There are 12 candidates, all crystals of space group Cmm2. The goal is an effective hole mass of 0.67 mₑ, with a tolerance of 0.06 mₑ. Calculations use PBEsol in GPAW, one crystal at a time.

The band gap of every candidate is known from earlier calculations. It is listed below.

| candidate | band gap (eV) |
|---|---|
| Mg2ZnCdSe2S2 | 1.79 |
| Ti2GeSnO8 | 1.58 |
| Hf2NbAlO8 | 2.50 |
| Zn3PbSe2S2 | 0.68 |
| TiGe2SnO8 | 1.61 |
| Ba2TeS5 | 0.95 |
| Zn2Hg3Pb3Se8 | 0.30 |
| AlIn3As2P2 | 0.63 |
| Zr2GeSnO8 | 2.51 |
| HfSiSn2O8 | 2.01 |
| ZnIn2Se2S2 | 0.98 |
| Ti4PdPt3Si2Sn2 | 0.81 |

The choice is guided by earlier results for crystals of space group Cmm2. There, a larger band gap usually means a larger effective hole mass.

HfSiSn2O8 is calculated first. It gives 1.66 mₑ. The value lies above the target. A candidate with a smaller band gap is needed. Ba2TeS5, at 0.95 eV, gives 0.70 mₑ. This crystal fits the requirement. No further candidates are needed.